Finding the pressure that gives Ni2Ge (P6_3/mmc) a chosen lattice parameter a

I want to find the pressure at which Ni2Ge (P6_3/mmc) has a lattice parameter a of 3.8954 Å, within 0.0050 Å. For this I use PET-OMAD-S in UPET 0.3.1. Runs are possible at 0, 5, 10, 15 and 20 GPa, and at no other settings.

My first calculation is at 0 GPa. It gives 3.9721 Å. Since the value is too high and pressure usually shortens the lattice parameters, I shift to 10 GPa. The result there is 3.9188 Å. A straight line through the last two runs reaches the target at about 14.4 GPa. The nearest setting available is 15 GPa, which gives 3.8947 Å. That is within the tolerance, so I stop here.